Using PBEsol in SIESTA 5.4.2, the density of states near the Fermi level is calculated for one candidate after another, in order to find which of 10 crystals that contain ruthenium reaches 1.02 states/eV per atom within 0.04 states/eV per atom. Prior to the calculations, each crystal structure had been relaxed with PBE. For each candidate, the already known mean atomic mass is listed below.

| candidate | structure | mean atomic mass (u) |
|---|---|---|
| RuSi | Pnma | 64.58 |
| TiRu | CsCl type | 74.47 |
| NbAlAgRu | F-43m | 82.21 |
| BaSrRu2O6 | Fm-3m | 52.31 |
| RuCS | Pmn2_1 | 48.38 |
| FeNi4Ru3 | R-3m | 74.23 |
| Na2CoRuO4 | C2/m | 33.75 |
| TiNb3Ru4 | Cmmm | 91.36 |
| GaRu | CsCl type | 85.40 |
| Ru4SiGe | P-6m2 | 84.17 |

The choice is guided by earlier results for crystals that contain ruthenium: where the mean atomic mass is higher, the density of states near the Fermi level is mostly higher as well. For Na2CoRuO4, the first candidate, the calculation gives 0.69 states/eV per atom. The result lies below the target. The next choice is therefore BaSrRu2O6, whose mean atomic mass of 52.31 u is higher. Its result is 0.57 states/eV per atom. The rule of thumb fails for BaSrRu2O6, whose result moved away from the target. The mean atomic mass is thus not decisive on its own, and further candidates are calculated. Since the value is too low, a candidate with a higher mean atomic mass is chosen, namely TiRu (74.47 u). The calculation gives 0.27 states/eV per atom. The result for TiRu moved away from the target, contrary to the rule of thumb. The mean atomic mass is therefore not all that determines the result. The search continues. As the value falls short of the target, the next candidate should have a higher mean atomic mass. This is TiNb3Ru4, at 91.36 u, which gives 1.04 states/eV per atom. This crystal therefore satisfies the condition, and the search ends after four runs.